## Selecting one of the crystals that contain tin by its band gap

The question here is which of 14 crystals that contain tin has a band gap of 1.38 eV, to within 0.10 eV. I calculated the band gap of the candidates one after another with RPBE+D3, using VASP. The following table gives the previously calculated mean nearest-neighbour distance for each candidate.

| candidate | mean nearest-neighbour distance (Å) |
|---|---|
| Cu2ZnSnSe4 (I-4) | 2.44 |
| SnO2 (C222_1) | 1.96 |
| MgSnO2 (P4mm) | 2.08 |
| GeSnC14 (P-4m2) | 1.67 |
| SnO2 (P6_222) | 1.96 |
| SrSnO3 (cubic perovskite) | 2.23 |
| SnO2 (P3_221) | 1.98 |
| SrSnP (P4/nmm) | 2.69 |
| MgSnP (P4/nmm) | 2.55 |
| SnSiO4 (C2) | 1.77 |
| MgCu4Sn (F-43m) | 2.62 |
| LiSnP (P4/nmm) | 2.48 |
| ZnSnN2 (P-6m2) | 2.00 |
| Si2GeSnO8 (P1) | 1.71 |

Among crystals that contain tin, a larger mean nearest-neighbour distance has in earlier calculations mostly gone together with a smaller band gap, and I relied on this to choose the next candidate. The first candidate was GeSnC14, for which I obtained a band gap of 1.70 eV. This is too high, so I turned to a crystal with a larger mean nearest-neighbour distance: SnSiO4, whose mean nearest-neighbour distance is 1.77 Å. It gave 2.59 eV. With SnSiO4, the value went the wrong way, despite the rule of thumb. I conclude that the mean nearest-neighbour distance is not all that counts, and I continued with the remaining candidates. Since the result is above the target, the next candidate was SrSnO3, with a larger mean nearest-neighbour distance of 2.23 Å. This gave 0.87 eV. Drawing a straight line through the two most recent points, I expect the target at a mean nearest-neighbour distance of roughly 2.09 Å. I therefore calculated MgSnO2, whose mean nearest-neighbour distance of 2.08 Å is the closest left, and obtained 1.43 eV. This crystal is therefore the one I was looking for.